Finding the pressure that gives B13N2 (R-3m) a desired lattice parameter a

At which pressure does the lattice parameter a of B13N2 (R-3m) come to 5.431 Å, within 0.005 Å? We settle this by calculations with r2SCAN in VASP 6.6.1. Calculations are available only at the following settings: 0, 4, 8 and 16 GPa.

A first calculation at 0 GPa yields 5.482 Å. The value so far is too high. Since pressure usually shortens the lattice parameters, the next setting to try is 8 GPa, which gives 5.428 Å. The result lies within the tolerance of the target value, so no further runs are needed. For reference, an interpolation between the runs gives about 7.56 GPa for exactly 5.431 Å.